**Picking one of the crystals of two elements by its minimum direct gap**

Our candidates are 12 crystals of two elements. The goal is a minimum direct gap of 5.83 eV, within 0.20 eV. Each calculation uses LDA in SIESTA and covers one crystal. The structures used here come from an earlier relaxation with PBEsol. Each candidate comes with a known mean atomic mass, listed here:

| candidate | structure | mean atomic mass (u) |
|---|---|---|
| TiO2 | P6_222 | 26.62 |
| RuS2 | Pa-3 | 55.06 |
| Ga2Se3 | Cc | 75.27 |
| HfC | zinc blende | 95.25 |
| HfO2 | rutile | 70.16 |
| Y2Se3 | P-3m1 | 82.95 |
| Si9Ge | Cm | 32.54 |
| AgI | rock salt | 117.39 |
| HfO2 | P4_2/nmc | 70.16 |
| SiO2 | C222_1 | 20.03 |
| KF | rock salt | 29.05 |
| SiO2 | rutile | 20.03 |

Earlier results for crystals of two elements link the two properties the opposite way: a higher mean atomic mass mostly comes with a smaller minimum direct gap. This holds for crystals of two elements, and we use it to guide the choice.

First up is RuS2, with a minimum direct gap of 0.71 eV.

This is too low, so we go to a crystal with a lower mean atomic mass. That is SiO2 (C222_1), with 20.03 u. Its result is 5.71 eV.

This is the crystal we were looking for.